# Matching of a target minimum direct gap within a set of crystals of two elements

Among 10 crystals of two elements, the one with a minimum direct gap of 5.321 eV, within 0.200 eV, is sought. The minimum direct gap is calculated for one candidate at a time with PBE0 in PySCF 2.15.1. Structural relaxation was carried out with PBE before the calculations reported here.

For all candidates, the mean atomic mass is available beforehand. The values are listed below.

\begin{tabular}{lrr}
\hline
candidate & structure & mean atomic mass (u) \\
\hline
BN & zinc blende & 12 \\
K3Sb & P6\_3/mmc & 60 \\
RbF & zinc blende & 52 \\
ZnS & wurtzite & 49 \\
SiGe & wurtzite & 50 \\
NaCl & rock salt & 29 \\
CdSe & zinc blende & 96 \\
KBr & rock salt & 60 \\
Li3Bi & P6\_3/mmc & 57 \\
GaSb & wurtzite & 96 \\
\hline
\end{tabular}

Earlier results for crystals of two elements show that those with a higher mean atomic mass mostly have a smaller minimum direct gap. This was used to guide the choice of candidates.

For GaSb, the first candidate, the minimum direct gap is calculated to be 0.993 eV.

This result is too low, so a crystal with a lower mean atomic mass is taken next: K3Sb, with a mean atomic mass of 60 u. It gives 1.501 eV.

A crystal with a lower mean atomic mass is required because the result lies below the target. NaCl, with a mean atomic mass of 29 u, is calculated next and gives 7.079 eV.

A straight line through the last two results places the target at a mean atomic mass of about 39 u. Of the remaining candidates, ZnS (49 u) comes closest and gives 3.784 eV.

The search for a crystal with 5.321 eV was ended after four runs. The results indicate that such a crystal should have a mean atomic mass between 29 u and 49 u, yet the untried candidates all lie outside this range. The closest result is that of ZnS, 3.784 eV.